The aim is to find the share of S replaced by Se that brings the density of states near the Fermi level of FeCo8S8 (Fm-3m) to 0.678 states/eV per atom, with a tolerance of 0.007 states/eV per atom. Runs were done with PBE in SIESTA. It should be kept in mind that calculations are possible at 0, 37.5, 50, 75 and 100 % and at no other settings.

At 0 %, a value of 0.495 states/eV per atom is obtained. The first run was made at an extreme of the available settings, and its result was too low. Only settings on one side therefore remain, so 37.5 % was tried next. This gave 0.600 states/eV per atom. A straight line through the last two runs reaches the target at about 65 %. The nearest available setting is 75 %, which gives 0.676 states/eV per atom. That lies within the tolerance, and no further runs were needed.